Suppose we need Mg3ZnO4 (Pmmm) with a band gap of 2.83 eV, within 0.01 eV. Which biaxial strain in the (100) plane achieves this? Calculations with PBEsol in VASP 6.6.1 will tell. Calculations are available only at the following settings: -1, 0, +1 and +2 %.

A first calculation at 0 % returns 2.90 eV. One run cannot show whether to increase or decrease the setting, and the value is too high. At -1 % we obtain 2.97 eV.

From a linear estimate based on the last two results, the target lies near +1.0 %. At +1 %, the closest setting, the result is 2.83 eV. This is within the tolerance, so the search ends.